MgZnO2 (P-6m2): the biaxial strain in the (0001) plane that gives a Debye temperature of 491.31 K within 1.00 K is sought. Each run uses PBEsol in Quantum ESPRESSO. Runs are possible only at -3, -2, -1 and 0 %.

Run 1: −3 %, result 481.27 K. Too low on the first run, which already used an extreme setting. The search can only continue on the opposite side. −1 % gives 500.29 K. A straight line through the last two runs reaches the target near −1.9 %. Nearest available setting −2 % gives 492.00 K. Close enough to the target of 491.31 K. Search finished.